Here we're looking for the thickness of a film with (010) faces that gives Al2GaAs2P (Cm) an ionisation energy of 5.213 eV, within 0.010 eV. The calculations are done with PBE in GPAW. Keep in mind that the choices are 4, 6, 8 and 10 Å. We can't do a run at any other setting.

At 8 Å, the result is 5.256 eV.

That's too high, and from one run we can't tell which way to go, so we try 6 Å. It gives 5.262 eV.

The last step went the wrong way, so we try 10 Å, on the other side. It gives 5.212 eV.

That lands inside the tolerance around the target of 5.213 eV, so we stop.